Here it is shown how one of 10 films that contain indium can be found with an electron affinity within 0.05 eV of 4.56 eV. Each calculation is made with PBEsol in GPAW and covers a single candidate.

For each candidate, the band gap has been calculated before. The values are as follows.

```
candidate	crystal structure	film	band gap (eV)
InBAs2(11-20)	P3m1	3.8 Å	0.87
ScAl2InN4(11-20)	P3m1	6.6 Å	1.63
In2CuAgS4(100)	I-4	8.4 Å	0.79
In3AsPN(11-20)	P3m1	6.0 Å	0.43
InCuSe2(11-20)	P3m1	6.1 Å	0.63
AlIn4As3P2(100)	C2	14.0 Å	0.89
InAuTe2(11-20)	R3m	4.5 Å	1.36
Y2Sc2InN5(010)	Immm	4.7 Å	1.03
GaInSeS(100)	Pmn2_1	7.7 Å	1.14
AlInAs2(11-20)	R3m	10.4 Å	0.79
```

Earlier results for films that contain indium show that those with a larger band gap mostly have a smaller electron affinity. This is used to guide the choice of the next candidate. The first candidate is AlIn4As3P2(100), for which an electron affinity of 3.56 eV is obtained. The result lies below the target. For this reason In3AsPN(11-20) is taken next, as its band gap is smaller (0.43 eV). A value of 4.53 eV is obtained. With this crystal the target is reached, so no further candidates need to be calculated.